The aim is to find the pressure at which K4Cd2CS2 (P4/mmm) has a volume per atom of 26.7 Å³, to within 0.1 Å³. Calculations use PBE in VASP. The available runs cover 0, 0.5, 1, 1.5 and 2 GPa and no other settings.

Starting from 0 GPa, the calculation returns 28.1 Å³. The current result is too high, and pressure lowers the volume per atom. The search accordingly continues with 1 GPa and obtains 26.7 Å³. The result is close enough to 26.7 Å³, and no further runs are needed.